**Searching crystals that contain chlorine for a wanted formation energy**

The task is to find, among 13 crystals that contain chlorine, a crystal whose formation energy is −0.856 eV/atom within 0.060 eV/atom. The calculations use PET-OMAD-S in UPET. They are done one candidate at a time. The following table lists the volume per atom of the candidates. All values come from earlier calculations.

| candidate | structure | volume per atom (Å³) |
|---|---|---|
| Cs2BrCl | R-3m | 43.6 |
| Rb2NbCl6 | Fm-3m | 27.4 |
| K2TlBiCl6 | Fm-3m | 35.6 |
| K5Br2Cl3 | R-3m | 32.2 |
| Ca6As2Br3Cl3 | P4mm | 27.5 |
| K3Br2Cl | P-6m2 | 33.6 |
| Ag3BrCl2 | I4/mmm | 21.1 |
| GaAuNCl | R3m | 15.2 |
| KHgCl3 | cubic perovskite | 28.4 |
| Ca2Hf2SiCl5 | Immm | 22.2 |
| K2WCl6 | Fm-3m | 25.1 |
| CaCdAsCl | P-6m2 | 27.8 |
| Na2HCl | P4/mbm | 18.1 |

The trend holds within crystals that contain chlorine. Earlier results link a larger volume per atom to a lower formation energy in most cases. So the volume per atom guides the choice.

We calculate Rb2NbCl6 first. Its formation energy is −1.674 eV/atom.

The last result is too low. So the next candidate has a smaller volume per atom: Na2HCl, at 18.1 Å³. It gives −0.878 eV/atom.

The target was −0.856 eV/atom. This crystal meets it, so the search stops here.